## The share of Sn replaced by Pb at which Si3Ge2Sn3C4 (Cm) attains a given volume per atom

The question is at which share of Sn replaced by Pb the volume per atom of Si3Ge2Sn3C4 (Cm) reaches 18.1 Å³, within 0.1 Å³. Calculations with PET-OMat-S in UPET 0.3.1 answer it. Calculations are available only at 0, 33.3, 66.7 and 100 %.

The initial run at 0 % yields 16.8 Å³.

The value from the first run, made at an extreme setting, lies below the target. With the search thus confined to one side, 66.7 % follows and gives 17.7 Å³.

A straight line through the last two runs reaches the target at about 96 %. The nearest available setting, 100 %, gives 18.1 Å³.

This is close enough to the target, and three runs suffice.